This search looked for a crystal among 14 crystals of space group Cc with a volume per atom of 7.638 Å³, within 0.300 Å³. The volume per atom was computed one candidate at a time, with GFN1-xTB in tblite 0.8.0.

The following table lists the candidates with their mean atomic mass, which did not need to be calculated.

| candidate | mean atomic mass (u) |
|---|---|
| AlGaInAs3 | 72.7 |
| Al3BP4 | 27.0 |
| In4AsP3 | 78.4 |
| SiSn | 73.4 |
| SiC3 | 16.0 |
| Al3AsP2 | 36.3 |
| Cu3I2Br | 87.4 |
| Al2GaP3 | 36.1 |
| AlGa2As3 | 65.2 |
| Ga3InAs4 | 78.0 |
| SiGe3 | 61.5 |
| Al3GaP4 | 34.3 |
| Ga2InAsP2 | 65.2 |
| GaAl3As4 | 56.3 |

Since earlier results for crystals of space group Cc mostly paired a higher mean atomic mass with a larger volume per atom, this was used to decide which candidate to try. I started with In4AsP3, which gave 26.939 Å³. This was too high, so a crystal with a lower mean atomic mass was chosen next: SiC3, whose mean atomic mass was 16.0 u. It gave 7.708 Å³. This identified the crystal that had been sought, so no more candidates were checked.